For InP (zinc blende), the biaxial strain in the (110) plane that gives a band gap of 0.709 eV, within 0.020 eV, is sought with r2SCAN calculations in the unnamed plane-wave code. Only the settings -2, -1, 0, +1 and +2 % are available for runs.

The search starts at 0 % and gets 1.029 eV. Too high so far. With a single run the direction is unknown, so +1 % is tried next: 0.878 eV. On a straight line through the last two points, the target lies at about +2.1 %. A run at the nearest setting, +2 %, gives 0.720 eV. That is close enough to 0.709 eV, within tolerance, so no further run is made.